The aim of this series is to determine at which pressure the density of AlB5N6 (P-62m) reaches 2.51 g/cm³, within 0.01 g/cm³. Calculations with PBE+D3(BJ) in VASP are used to answer this. It should be noted that results can be obtained only at 0, 0.5, 1 and 1.5 GPa.

The initial run was made at 0 GPa and produced 2.40 g/cm³. Because pressure raises the density, a value that is too low indicates which side of the range to pursue. The run at 1 GPa was chosen on that basis and yields 2.48 g/cm³. A straight line through the last two runs reaches the target at about 1.37 GPa. The nearest available setting is 1.5 GPa, which gave 2.51 g/cm³. The result is within the tolerance, so no further runs are required.